The goal here is to find, among 8 crystals of two elements, a crystal with a minimum direct gap of 1.31 eV, within 0.03 eV. Each candidate is calculated separately with SCAN in GPAW 26.7.0. Note the two steps: the structures were relaxed with rev-vdW-DF2, and the properties were calculated afterwards with a different method.

Before the search begins, the mean atomic mass is known for every candidate. The table lists these values.

| candidate | mean atomic mass (u) |
|---|---|
| MoTe2 (P6_3/mmc) | 117.0 |
| BN (P6_3/mmc) | 12.4 |
| MoSe2 (P6_3/mmc) | 84.6 |
| PbSe (rock salt) | 143.1 |
| MoS2 (P6_3/mmc) | 53.4 |
| PtS2 (CdI2 type) | 86.4 |
| PbSe (P6_3/mmc) | 143.1 |
| GeSe (wurtzite) | 75.8 |

Earlier results for crystals of two elements show that those with a higher mean atomic mass mostly have a smaller minimum direct gap. We use this to guide the choice of the next candidate. The search starts with PbSe (rock salt), which gives 0.56 eV. Too low. The next choice is MoTe2, with a lower mean atomic mass of 117.0 u, and it yields 1.11 eV. Since the result is below the target, we look for a lower mean atomic mass. PtS2, at 86.4 u, gives 0.96 eV. The result for PtS2 moved away from the target, against the rule of thumb. So the mean atomic mass is not all that counts. The search goes on. Since the result is below the target, we look for a lower mean atomic mass. GeSe, at 75.8 u, gives 1.31 eV. The search ends here, as this crystal matches what we were looking for.